Calculations with PBE in PySCF 2.15.1, done for one candidate at a time, are used to find which of 11 films with (110) faces has an ionisation energy of 4.5 eV, within 0.1 eV.

Known values of band gap, from earlier calculations, are collected in the table below for all candidates.

| candidate | crystal structure | film | band gap (eV) |
|---|---|---|---|
| BP(110) | zinc blende | 20.9 Å | 0.435 |
| In3SbAs2(110) | – | 13 Å, Sb at the surface | 0.263 |
| HgTe(110) | zinc blende | 9.4 Å | 0.832 |
| AlAs(110) | zinc blende | 4.1 Å | 1.977 |
| PbS(110) | rock salt | 10.6 Å | 0.000 |
| Cd2TeSe(110) | – | 9 Å, Te at the surface | 1.311 |
| InAs(110) | – | 13 Å, As at the surface | 0.487 |
| CdSe(110) | – | 9 Å, Se at the surface | 1.422 |
| InSb(110) | – | 9 Å, Sb at the surface | 0.742 |
| HfSiTe4(110) | Cmc2_1 | 3.8 Å | 1.365 |
| Cd2SeS(110) | – | 9 Å, S at the surface | 1.392 |

Among films with (110) faces, a larger band gap has mostly gone with a higher ionisation energy in earlier results, and the search uses this as a guide.

1. The first candidate is HgTe(110), with an ionisation energy of 5.0 eV.
2. With the value above the target, In3SbAs2(110) is tried next for its smaller band gap of 0.263 eV. The result is 4.5 eV.

This is the crystal that was looked for, and the search ends here.